Matching a target density within crystals that contain antimony

We search 16 crystals that contain antimony for a density of 7.9 g/cm³ within 0.1 g/cm³, computing one candidate at a time with PBEsol in the unnamed code. The table below lists the mean atomic mass of every candidate, which is already known.

| candidate | structure | mean atomic mass (u) |
|---|---|---|
| Al5Sb3As2 | Imm2 | 65.00 |
| In4SbPN2 | Cm | 80.00 |
| Ga6SbAs2P3 | Pm | 65.24 |
| RhSb3 | Im-3 | 117.05 |
| BaSr3Sb2O | I4mm | 94.24 |
| K2TiSb2S6 | P-3 | 51.09 |
| GaSbP2 | P3m1 | 63.36 |
| AlIn3Sb3As | Amm2 | 101.46 |
| Al3In3Sb5As | Pmm2 | 92.43 |
| LiZnSb | P4/nmm | 64.69 |
| In6SbP5 | P3m1 | 80.46 |
| Li9BiSb2 | Immm | 42.91 |
| Al2Ga2InSb4As | C2 | 87.02 |
| AlIn3Sb4 | P3m1 | 107.31 |
| SrGaSb | R3 | 93.03 |
| Al3InSb4 | Pmm2 | 85.35 |

We pick candidates with a simple rule that holds for crystals that contain antimony: a higher mean atomic mass usually comes with a higher density.

AlIn3Sb3As comes first, with a density of 5.4 g/cm³. That is too low, so the next candidate has a higher mean atomic mass: RhSb3, with 117.05 u. It gives 7.9 g/cm³. The value is close enough to 7.9 g/cm³, so this crystal is the answer.